## Finding the thickness of a film with (100) faces that gives TaAsP (C2/m) a chosen surface energy

Our task is to find the thickness of a film with (100) faces at which TaAsP (C2/m) has a surface energy of 1.07 J/m², within 0.02 J/m². Calculations with PBE, run in GPAW, will answer it. The choice is restricted to 4, 8, 12 and 16.1 Å, since these are the only settings at which a run can be made.

Starting at 16.1 Å, we find 1.56 J/m². An extreme setting was used first, and it produced a value above what we want. The search can only go one way from there. The next run, with 12 Å, gives 1.54 J/m².

Since we are closer but not yet there, the next run goes further, to 8 Å. It gives 1.33 J/m². The last step went the right way but not far enough, so we go on to 4 Å. This gives 1.07 J/m². This is within the tolerance, and the search ends here after four runs.